The objective is to find, among 15 crystals of two elements, a crystal whose maximum zone-centre phonon frequency without LO shift is 553.8 cm⁻¹ within 20.0 cm⁻¹. Each candidate is calculated separately with r2SCAN in the unnamed plane-wave code.

The table below lists the mean nearest-neighbour distance of each candidate, as known from earlier calculations.

```
candidate    structure  mean nearest-neighbour distance (Å)
Ge3C              C2/m                                 1.94
MgF2          P4_2/mnm                                 1.98
Al2S3               Cc                                 2.22
SiSe2           C222_1                                 2.28
Sc2Ge         P6_3/mmc                                 2.83
Pt2W              Immm                                 2.73
PaC          rock salt                                 2.54
Sc2O3            P-3m1                                 2.10
Ni3Sb         P6_3/mmc                                 2.57
FeNi3       Cu3Au type                                 2.48
NaH          rock salt                                 2.40
TaO2          P4_2/mnm                                 2.00
Nb2Mo            P-3m1                                 2.78
LiAg3       Cu3Au type                                 2.86
TiCo2      cubic Laves                                 2.46
```

Previous results for crystals of two elements suggest that a larger mean nearest-neighbour distance is mostly accompanied by a lower maximum zone-centre phonon frequency without LO shift. The next candidate is chosen on this basis. Starting with SiSe2, the calculation yields a maximum zone-centre phonon frequency without LO shift of 459.2 cm⁻¹. To raise the result, the next crystal has a smaller mean nearest-neighbour distance: Sc2O3, at 2.10 Å. Its calculation gives 560.8 cm⁻¹. This is the crystal in question, and no further candidates are examined.